# Strain along [010] under uniaxial stress needed for a chosen density in NiPd2Pt5Si8 (Pm)

This search finds the strain along [010] under uniaxial stress for which the density of NiPd2Pt5Si8 (Pm) equals 10.19 g/cm³ within 0.01 g/cm³. Calculations: PBE, the unnamed code. The available settings are -1.2, 0, +1.2 and +2.4 %. No other settings can be run.

Starting at 0 % yields 10.23 g/cm³.

The value so far is too high. Since stretching a crystal usually lowers its density, the next setting is +1.2 %. It gives 10.20 g/cm³. This lies within the tolerance of the target. The search took two runs.